### Volume per atom of SiO2 (P3_221) as a function of biaxial strain in the (0001) plane

For SiO2 (P3_221), we look for the biaxial strain in the (0001) plane that gives a volume per atom of 12.96 Å³ within 0.02 Å³. The volume per atom is calculated with PET-OMat-S, using UPET 0.3.1. Runs can be done at -1.5, -1, -0.5 and 0 %, and at no other setting.

We start at 0 %. The result is 13.29 Å³.

The next run uses -0.5 % and gives 13.18 Å³. This choice follows from two facts: the value so far is too high, and stretching a crystal usually gives it more volume.

The linear estimate from the last two runs is about -1.50 %. At -1.5 %, the nearest available setting, the result is 12.96 Å³.

The value is close enough to the target of 12.96 Å³, so no further run is needed.